This search covers 9 crystals of space group P4/mmm. It seeks a density of 9.6 g/cm³ (tolerance 0.3 g/cm³) and calculates it with PBE in VASP 6.6.1 for one candidate at a time. Known mean atomic masses of the candidates:

| candidate | mean atomic mass (u) |
|---|---|
| BaZr2O3 | 61.30 |
| ZrS2 | 51.78 |
| Pd4Pt | 124.15 |
| LuSc2N3 | 51.15 |
| Cr3N | 42.50 |
| MgSc2C2 | 27.65 |
| TaOF | 71.98 |
| GaS2 | 44.61 |
| Ta5Br3 | 143.06 |

Among crystals of space group P4/mmm, a higher mean atomic mass has mostly gone with a higher density in earlier results, and the choice follows this.

For MgSc2C2, the first candidate, the result is 2.5 g/cm³. To bring the value up, Ta5Br3 follows, whose mean atomic mass of 143.06 u is higher. Result: 9.9 g/cm³. With this result the search is complete: this crystal meets 9.6 g/cm³.